### Matching a target minimum direct gap across crystals that contain aluminium

We search 10 crystals that contain aluminium for a minimum direct gap of 1.59 eV within 0.08 eV, calculating each candidate separately with r2SCAN+D3(BJ) in GPAW. Before these calculations, we relax all crystal structures with PBE. The table below lists the mean atomic mass of each candidate, which is already known.

```
candidate    structure  mean atomic mass (u)
Al2AsP            P3m1                  40.0
Al2Ga3As3P2       Imm2                  55.0
Al3SbAs2          P3m1                  58.8
AlH3              R-3c                   7.5
AlGa3In4N8          Pm                  50.5
Al2SbAs            R3m                  62.7
AlGaInN3            Cm                  42.3
Al2GaP3          I-4m2                  36.1
AlInCu2O4        P-3m1                  41.6
AlGa2InO6           R3                  37.7
```

In earlier results, crystals that contain aluminium whose mean atomic mass is higher mostly show a minimum direct gap that is smaller. The choice of candidates relies on this. Al2GaP3 comes first and gives a minimum direct gap of 2.19 eV. The result exceeds the target. We pick AlGa3In4N8, with a higher mean atomic mass of 50.5 u, and obtain 0.74 eV. A straight line through the last two results puts the target at a mean atomic mass of about 42.1 u. Among the remaining candidates, AlGaInN3 comes nearest (42.3 u), and it gives 1.61 eV. This is the crystal the search looks for, so the search stops.